## Matching a target density in WMoSi2Ge2 (P4mm) through the strain along [110] under uniaxial stress

At what strain along [110] under uniaxial stress does WMoSi2Ge2 (P4mm) get a density of 9.19 g/cm³, within 0.01 g/cm³? Calculations with PET-OMat-S in UPET answer that. Runs were only possible at -0.5, 0, +0.5 and +1 %, so the answer is limited to those points.

A first run at +0.5 % yields 9.16 g/cm³. The value so far is too low. Since stretching a crystal usually lowers its density, the next setting to try is −0.5 %, which gave 9.22 g/cm³.

The last two results, joined by a straight line, hit the target at roughly 0.00 %. So next is 0 %, giving 9.19 g/cm³. That is within tolerance of the target, so the search stops here.